We now ask which of 10 lead-doped crystals that contain selenium has a substitution energy of 0.35 eV, within 0.08 eV, calculating the substitution energy for one candidate at a time with r2SCAN in VASP. From earlier calculations we already know the distance to the site's neighbours of each candidate, as listed in the following table.

| candidate | crystal structure | defect | mean distance to neighbours (Å) |
|---|---|---|---|
| Ga2CuAgSe4 | I-4 | Pb-doped, cell of 32 atoms | 2.89 |
| Ge3Sn3TeSe5 | P3m1 | Pb-doped, cell of 36 atoms | 3.18 |
| Bi2SbSe3 | P-3m1 | Pb-doped, cell of 24 atoms | 3.11 |
| GaInCuAgSe4 | I-4 | Pb-doped, cell of 32 atoms | 2.91 |
| Ga2Ag2TeSe3 | Fmm2 | Pb-doped, cell of 32 atoms | 2.97 |
| Cr2CdSe4 | spinel | Pb-doped, cell of 28 atoms | 2.87 |
| Ga3AgAs2Se2 | P-4m2 | Pb-doped, cell of 32 atoms | 2.77 |
| InAgSe2 | R-3m | Pb-doped, cell of 28 atoms | 3.00 |
| NaInSe2 | R-3m | Pb-doped, cell of 28 atoms | 2.92 |
| CaSe | rock salt | Pb-doped, cell of 32 atoms | 3.04 |

For lead-doped crystals that contain selenium, earlier results suggest that the distance to the site's neighbours and the substitution energy tend to move in opposite directions: a larger distance to the site's neighbours mostly comes with a lower substitution energy. This helps us choose among the candidates. The first candidate is Pb-doped Ga2Ag2TeSe3, and the calculation gives a substitution energy of 1.04 eV. As the last result is too high, we pick Pb-doped InAgSe2, whose distance to the site's neighbours of 3.00 Å is larger, and find 0.38 eV. That falls within the tolerance, so the search ends here with this crystal after two runs.